## The pressure at which Ta3AlCo8 (R3m) reaches a target mean nearest-neighbour distance

The task is to set the pressure so that the mean nearest-neighbour distance of Ta3AlCo8 (R3m) is 2.456 Å, give or take 0.002 Å. We use PET-OMat-S calculations in UPET. Only the following settings are possible for the runs: 0, 5, 10 and 15 GPa.

We start at 0 GPa. The result is 2.474 Å. The result was too high, so the setting had to change. From physics, pressure usually brings the atoms closer together. This points to 10 GPa, which gave 2.442 Å.

Fitting a straight line to the last two runs, we expect the target at about 5.6 GPa. We run at 5 GPa, as close as we can get. The result is 2.457 Å. That is close enough to the target of 2.456 Å. The search stops here.